The target here is a volume per atom of 14.92 Å³ for ZrTi2NbSi4 (Pmm2), accepted within 0.06 Å³. Runs at different values of the pressure are calculated with PET-OMat-S in UPET until one meets it. Runs are available only at the following settings: 0, 2.5, 5 and 10 GPa.

A first run is made at 0 GPa. It gives 16.06 Å³. The current result is too high. Since pressure lowers the volume per atom, the next setting is chosen on the side that corrects this, which is 2.5 GPa. It gives 15.75 Å³. From the last two runs, a linear estimate puts the target at about 9.2 GPa. The run is made at 10 GPa, the nearest available setting, and gives 14.93 Å³. This result is within the tolerance, so the search ends here.